At which biaxial strain in the (0001) plane does the Fermi velocity of ScVC2 (R-3m) come to 3.94 ×10⁵ m/s, within 0.01 ×10⁵ m/s? This is determined here with PBE calculations carried out in SIESTA. It should be kept in mind that the runs are restricted to the settings -0.75, 0, +0.75 and +1.5 %.

At 0 %, the first run gives a value of 4.07 ×10⁵ m/s.

Because the result is too high and a single run cannot reveal the direction to take, a further calculation follows at +1.5 %. It gives 3.94 ×10⁵ m/s.

This is close enough to the target to end the search, which took two runs in total.